Adjustment of share of Co replaced by Rh to obtain a prescribed lattice parameter c for Al2CoRu (P4/mmm)

It is to be determined at which share of Co replaced by Rh the lattice parameter c of Al2CoRu (P4/mmm) reaches 5.9505 Å, within 0.0070 Å. This is answered by calculations with r2SCAN in the unnamed code. Runs are possible at the following settings only: 0, 33.3, 66.7 and 100 %.

The search is started at 33.3 %, where 5.8609 Å is found. The value obtained so far lies below the target. To determine the direction in which to proceed, a run at 66.7 % is added, and 5.9103 Å is obtained.

The last two runs are joined by a straight line, which meets the target at roughly 94 %. A run at 100 %, the nearest available setting, yields 5.9528 Å. This result is accepted as within the tolerance, and the search is concluded.